This section describes a search among 12 crystals of two elements for a bulk modulus of 81.77 GPa, with a tolerance of 6.00 GPa. Calculations are performed with PBE in GPAW, one candidate at a time.

Earlier calculations provide the mean nearest-neighbour distance for each candidate. These values are collected below.

\begin{tabular}{lrr}
\hline
candidate & structure & mean nearest-neighbour distance (Å) \\
\hline
K2S & antifluorite & 3.2296 \\
ScIr3 & Cu3Au type & 2.7846 \\
GeTe & R3m & 2.8473 \\
Ge3C & P-4m2 & 2.1915 \\
YAl2 & cubic Laves & 2.9444 \\
Na2Se & P6\_3/mmc & 2.9741 \\
NaBr & rock salt & 3.0172 \\
AlP & zinc blende & 2.3865 \\
BeSe & zinc blende & 2.2461 \\
CaCd & CsCl type & 3.3287 \\
TlSe & NiAs type & 3.0491 \\
Ge3N4 & I-43d & 1.8723 \\
\hline
\end{tabular}

Among crystals of two elements, earlier results show that the bulk modulus is mostly lower where the mean nearest-neighbour distance is larger. The candidates are chosen with this in mind.

1. The calculation of TlSe is carried out first and gives 39.66 GPa.
2. The last result falls short of the target. A candidate with a smaller mean nearest-neighbour distance is therefore calculated: ScIr3 (2.7846 Å), which yields 246.29 GPa.
3. A linear estimate from the last two results places the target near a mean nearest-neighbour distance of 2.9952 Å. The closest remaining candidate is Na2Se, at 2.9741 Å, which yields 24.50 GPa.
4. From the last two results, a linear estimate points to a mean nearest-neighbour distance of roughly 2.9252 Å. Among those left, YAl2 is closest with 2.9444 Å. It returns 80.27 GPa.

The target is thereby met within the tolerance, and this crystal is taken as the one looked for.